Among 10 crystals of space group Cm, the one with an effective hole mass of 0.127 mₑ, within 0.020 mₑ, is sought. The effective hole mass is calculated for one candidate at a time, with PBEsol+D3(BJ) in SIESTA 5.4.2. Values of band gap from earlier calculations are available for all candidates. They are shown here.

| candidate | band gap (eV) |
|---|---|
| Al2SeS | 1.030 |
| In7As3P4 | 0.375 |
| Cd4TeSeS2 | 0.564 |
| Al4InSb2As3 | 1.092 |
| Al2InN3 | 1.767 |
| Al3In2Sb2As3 | 0.803 |
| Zn2HgSeS2 | 0.983 |
| Zn6Cd2SeS7 | 1.689 |
| AlGaInP3 | 1.422 |
| AlGa2InO6 | 2.166 |

Earlier results are available for crystals of space group Cm. They show that those with a larger band gap mostly have a larger effective hole mass, and the candidates are chosen accordingly.

The first candidate is AlGaInP3. Its effective hole mass comes out as 0.260 mₑ. The result is too high. A smaller band gap is therefore sought. Al2SeS is chosen (1.030 eV), and it gives 0.433 mₑ. The result for Al2SeS does not follow the rule of thumb. It is further from the target. More than the band gap must matter. The search continues. Since the last result is too high, tried Al3In2Sb2As3 (a smaller band gap, 0.803 eV) and got 0.136 mₑ. With this crystal, the search is complete after three runs.